This search runs through 12 crystals that contain germanium to find a band gap of 2.96 eV, allowing 0.20 eV. Calculations with GLLB-SC in GPAW are done for one crystal at a time. All structures had been relaxed with r2SCAN before these calculations. The mean atomic mass of each candidate is already known and is listed below.

| candidate | structure | mean atomic mass (u) |
|---|---|---|
| Si3GeO8 | P-4 | 23.7 |
| MgGeO3 | Cm | 29.0 |
| SiGeO4 | P321 | 27.5 |
| Ge6SnPbTe8 | Cm | 111.4 |
| Ge4SnTe4Se | Cm | 99.9 |
| ZnGeN2 | R-3m | 41.5 |
| CsGeCl3 | cubic perovskite | 62.4 |
| Si5Ge6Sn | Pm | 57.9 |
| SiGe5N8 | Pm | 35.9 |
| ZrZn4SiGeSnN8 | P1 | 42.8 |
| Si2GeC3 | P6_3mc | 27.5 |
| SiGe | Ama2 | 50.4 |

The choice is guided by earlier results for crystals that contain germanium. In these, a higher mean atomic mass mostly accompanies a smaller band gap.

1. For the first candidate, Ge6SnPbTe8, the calculated band gap is 0.90 eV.
2. The value lies below the target. Next comes Ge4SnTe4Se, which has a lower mean atomic mass, namely 99.9 u, and gives 0.78 eV.
3. The value for Ge4SnTe4Se went against the rule of thumb, away from the target. This shows that the mean atomic mass does not account for everything. The search carries on. Since the value is too low, the search moves to a lower mean atomic mass. CsGeCl3, with 62.4 u, gives 1.63 eV.
4. A value below the target calls for a lower mean atomic mass. The choice is SiGe, whose mean atomic mass is 50.4 u, and its result is 0.78 eV.
5. The result for SiGe moved away from the target, against the rule of thumb. The mean atomic mass is evidently not all that counts. The search continues. To raise the value, a candidate with a lower mean atomic mass is taken: SiGeO4, at 27.5 u. The result is 6.99 eV.
6. The last two results, taken on a straight line, point to a mean atomic mass near 42.4 u. The next candidate is therefore ZrZn4SiGeSnN8, at 42.8 u, which gives 3.06 eV.

The result matches the target of 2.96 eV within the tolerance. This crystal is the one looked for.